**Thickness of a film with (001) faces as a handle on the electron affinity of MgO (rock salt)**

Here's the question: at which thickness of a film with (001) faces does the electron affinity of MgO (rock salt) reach 1.79 eV, to within 0.01 eV? We answer it with LDA calculations in VASP 6.6.1. Our options for the calculation are 6.2, 8.3, 10.4 and 12.5 Å. Any answer has to be one of these.

Our first run is at 6.2 Å, and it returns 1.89 eV.

Look at where we started: an end of the range, and the value was already too high. Only one direction is left, so we go to 8.3 Å, which gives 1.79 eV.

So we are within the tolerance of the target and can stop here.